Target lattice parameter a for BiSI (Pnma): search over share of S replaced by Se

Calculations with PET-MAD-S 1.6 in UPET are used to determine the share of S replaced by Se at which the lattice parameter a of BiSI (Pnma) equals 8.90 Å, within 0.01 Å. Calculations are available only at the following settings: 0, 25, 50, 75 and 100 %.

Run 1 is made at 0 % and gives 8.69 Å. The first run used the extreme setting at one end of the available range, and its value was already too low. Only settings on one side of it could therefore raise the value, and the next run used 25 %, which gave 8.76 Å.

A linear estimate based on the last two runs points to about 75 %, and the nearest available setting, 75 %, yields 8.86 Å. The linear estimate from the last two runs is about 95 %. The run is made at 100 %, the nearest available setting, and gives 8.90 Å. With 8.90 Å at 100 %, the target of 8.90 Å is met. In total, four runs were made.